## On the biaxial strain in the (001) plane required for a given in-plane stress of AlNiCuMo (Pmmm)

The question considered here is which biaxial strain in the (001) plane gives AlNiCuMo (Pmmm) an in-plane stress of -3.55 GPa, to within 0.30 GPa. It is answered with PET-OMAD-S calculations carried out in UPET 0.3.1. The set of settings at which calculations were possible is limited to -1, -0.5, +0.5 and +1 %.

The search begins at +1 %, where the value obtained is 1.46 GPa. The value obtained so far is too high. Since more stretching needs more tensile stress, the next run uses +0.5 %, which gives 0.67 GPa. The last step moved the value in the right direction but not far enough, so the next calculation goes further, to -0.5 %. It gives -1.61 GPa. Drawing a straight line through the two most recent results suggests about -1.35 %. The run is therefore made at -1 %, the nearest available setting, and yields -3.65 GPa. This value meets the target of -3.55 GPa within the tolerance, so no further runs are required.